## The share of Sr replaced by Ba at which Sr2ZrO4 (I4/mmm) reaches the target band gap

The aim is to find the share of Sr replaced by Ba at which Sr2ZrO4 (I4/mmm) has a band gap of 3.694 eV, to within 0.007 eV. Each run uses r2SCAN in GPAW. Calculations are available only at 0, 25, 50, 75 and 100 %.

Starting at 25 %, the calculation returns 3.762 eV. The result lies above the target. To learn which way to move, a second run is made at 50 %. It gives 3.756 eV. Since the last change fell short of the target, the search goes further, to 75 %. It yields 3.695 eV. The target was 3.694 eV. This result is within the tolerance, so no further run is needed.